How we set the minimum direct gap of InP (zinc blende) by changing the strain along [110] under uniaxial stress

We wanted to find the strain along [110] under uniaxial stress at which InP (zinc blende) had a minimum direct gap of 0.365 eV, give or take 0.005 eV. For that we ran PBE in CP2K 2026.2. Only the settings -3, -2, -1 and 0 % are admissible for the calculations.

We opened with a run at 0 %. It returned 0.378 eV. That first run, at the outermost setting, gave a value that was too high. Nothing lay past it, so we went the other way to -2 %, and the result was 0.325 eV. We had the target bracketed by -2 % and 0 %, so we picked -1 % from the range between them and got 0.355 eV. We had bracketed 0.365 eV between the neighbouring settings -1 % and 0 %, but both results missed it by more than the tolerance. -1 % was the closer, with 0.355 eV. If we drew a straight line between the two, it met the target at around -0.6 %.